Tuning the in-plane stress of NaLiBrCl (R3m) by biaxial strain in the (0001) plane

At which biaxial strain in the (0001) plane does the in-plane stress of NaLiBrCl (R3m) come to 0.62 GPa, within 0.10 GPa? Calculations with PBE in the unnamed code are used to answer this. No runs can be made at settings other than -3, -1.5, +1.5 and +3 %.

The initial run is at −3 %. It gives −1.65 GPa.

So far the result is too low. It is known that more stretching needs more tensile stress. This points to +1.5 % as the next setting, and it gives 0.68 GPa.

This run is within the tolerance. No further settings are tried.

An interpolation between the runs puts the exact value of 0.62 GPa at about +1.38 %.